**Finding the thickness of a film with (0001) faces that gives MgSnO3 (R-3) its target minimum direct gap**

We look for the thickness of a film with (0001) faces that gives MgSnO3 (R-3) a minimum direct gap of 3.12 eV, to within 0.01 eV, using LDA in VASP. The only settings we can calculate are 4.6, 9.3, 13.9 and 18.6 Å.

We begin with 13.9 Å, which yields 3.17 eV. That is too high, and one run does not show which way to go. A second run at 18.6 Å gives 3.12 eV. The value is close enough to 3.12 eV, so the search closes after two runs.